We look for a crystal with a maximum zone-centre phonon frequency without LO shift of 644 cm⁻¹, give or take 20 cm⁻¹, among 10 crystals that contain molybdenum. Each candidate is calculated in turn with PET-OMat-S in UPET.

We start from results that are already available. Earlier calculations give the following values of mean nearest-neighbour distance for the candidates.

```
candidate	structure	mean nearest-neighbour distance (Å)
ZrHf2MoO8	Pmm2	2.0939
TiAlCoMo	F-43m	2.6500
TaAl2W3Mo2	C2	2.5769
TiCoPtMo	F-43m	2.6424
CrMoCN	P-6m2	2.0777
Nb3AlAgMo3	Pmm2	2.5804
W3MoO12	Pmm2	1.8732
Li12CrMoN8	P-4m2	1.9440
Co8NiMo	P3m1	2.4657
Ga5Mo2	P4/mbm	2.6870
```

In crystals that contain molybdenum, as earlier results show, the maximum zone-centre phonon frequency without LO shift mostly decreases as the mean nearest-neighbour distance becomes larger. This served as our guide in the search. The search begins with Co8NiMo. Its maximum zone-centre phonon frequency without LO shift is 280 cm⁻¹. Since the value is too low, the next choice is CrMoCN, with a smaller mean nearest-neighbour distance of 2.0777 Å. Its result is 713 cm⁻¹. The next candidate is chosen with a straight line through the last two results, which meets the target at a mean nearest-neighbour distance of about 2.1395 Å. This is closest to ZrHf2MoO8 (2.0939 Å), which gives 653 cm⁻¹. That matches the target of 644 cm⁻¹, and the search stops after three runs.